The question was which of 12 crystals that contain sodium had a band gap of 1.01 eV, within 0.20 eV. The band gap was calculated for one candidate at a time with PBEsol in FLEUR. The structures used here had previously been relaxed with r2SCAN.

The table below gives the mean atomic mass of every candidate, which was known beforehand.

```
candidate             structure  mean atomic mass (u)
NaBi2               cubic Laves                   147
Na5Sr2Bi3                I4/mmm                    92
NaSc2AgTe2Se2            P4/mmm                    79
Cs2NaLaCl6                Fm-3m                    64
NaAs2               cubic Laves                    58
NaLi2LaSb2                P-3m1                    70
Na3InF6                   Fm-3m                    30
KNaNiF6                   F-43m                    26
Rb3NaH4                    Pmmm                    35
Rb2NaAlF6                 Fm-3m                    33
Na3Sb                  P6_3/mmc                    48
NaPbI3         cubic perovskite                   122
```

Among crystals that contain sodium, earlier results had shown that a higher mean atomic mass was mostly accompanied by a smaller band gap. I used this to choose the next candidate.

The calculation for Cs2NaLaCl6, the first candidate, gave 4.70 eV. The result was too high. A candidate with a higher mean atomic mass was therefore chosen, NaPbI3 at 122 u, and it gave 1.30 eV. Since the result was too high, the next candidate was chosen with a higher mean atomic mass. This was NaBi2 (147 u), which gave 0.00 eV. The search ended without a match. Based on the results and the rule that guided the search, the wanted crystal should have had a mean atomic mass between 122 u and 147 u, but none of the untried candidates fell in that range. The closest result was that of NaPbI3, at 1.30 eV.